We sought the biaxial strain in the (001) plane at which the volume per atom of TiTl2AgF6 (Fm-3m) reaches 17.867 Å³ within 0.010 Å³, using PET-OMat-S calculations in UPET 0.3.1. Calculations are available only at the following settings: 0, +0.5, +1 and +1.5 %.

The first run, at 0 %, gives 17.710 Å³.

Because stretching a crystal usually gives it more volume, a value that is too low indicates on which side the target lies. The next run was therefore made at +1 % and yielded 17.873 Å³. This lies within the tolerance of the target value, and the search therefore stops here.